## Search over share of Nb replaced by V for a chosen distance to the site's neighbours of TaNbC (P3m1)

Target: a distance to the site's neighbours of 2.0892 Å for TaNbC (P3m1), within 0.0050 Å. Calculations with PBEsol in Quantum ESPRESSO search over share of Nb replaced by V. Available settings for runs: 0, 11.11, 16.67 and 25 %, and none in between.

A first calculation at 0 % yields 2.1834 Å. The first run used the extreme setting and gave a value that is too high, so only settings on one side remain. The next is 16.67 %, which gives 2.0745 Å.

One side of the target is at 0 %, the other at 16.67 %. The run at 11.11 %, between them, gives 2.0899 Å. This is within tolerance of the target, 2.0892 Å, and the search ends after three runs. By interpolation, about 11.36 % would give exactly 2.0892 Å.